**Tuning the volume per atom of SnTe (rock salt) by biaxial strain in the plane normal to [001]**

The aim is to find the biaxial strain in the plane normal to [001] at which SnTe (rock salt) has a volume per atom of 32.6 Å³, to within 0.1 Å³. Calculations were carried out with r2SCAN in the unnamed code. Only the following settings can be computed: -2.2, 0, +0.51, +1.55 and +3.11 %.

At 0 %, the initial calculation yields 32.3 Å³.

So far the value is too low. It is known that stretching a crystal usually gives it more volume. The search therefore continues with +1.55 %, and the result is 33.3 Å³.

Fitting a straight line to the two most recent points suggests about +0.47 %. The closest setting that can be used is +0.51 %, where the result is 32.6 Å³.

The result is within the tolerance, so no further runs are needed. The search required three runs in total.